Selection by density within a set of crystals of space group P31m that contain carbon

The goal is to find, among 10 crystals of space group P31m that contain carbon, a crystal with a density of 5.135 g/cm³. A deviation of 0.100 g/cm³ is accepted. The density of each candidate is computed separately with PBE in VASP 6.6.1. The table below lists the mean atomic mass of each candidate, which is already known.

```
candidate  mean atomic mass (u)
Nb5SiC6                   47.06
TaSi5C6                   32.79
Si5PbC6                   34.97
Si6GeC5                   25.10
HfV2Si3C6                 36.39
Si5GeC6                   23.76
Si5C                      25.41
Li4CS6O                   20.68
HfSn5C6                   70.34
Si5SnC6                   27.60
```

Earlier results for crystals of space group P31m that contain carbon show that those with a higher mean atomic mass mostly have a higher density. This trend guides the choice of candidates.

1. Candidate one is Si5PbC6. Its calculated density is 5.016 g/cm³.
2. The value is below the target. The next candidate needs a higher mean atomic mass. HfV2Si3C6 has 36.39 u and gives 5.161 g/cm³.

This crystal meets the requirement. The search ends after two runs.